The task is to find the biaxial strain in the (001) plane at which SrF2 (fluorite) has a minimum optical phonon frequency of 211.0 cm⁻¹, within 0.8 cm⁻¹. For this, calculations are made with PET-OMat-S in UPET 0.3.1. For this question, the settings at which runs can be carried out are -2.4, -1.6, -0.8 and 0 %, and no others.

The first run is made at -2.4 %, and a value of 215.5 cm⁻¹ is obtained.

The first run was made at an end of the range, and the value obtained was too high. Only the settings on one side therefore remain, so -1.6 % is tried next. It gives 211.3 cm⁻¹.

The target is therefore met within the tolerance, and the search ends here after two runs.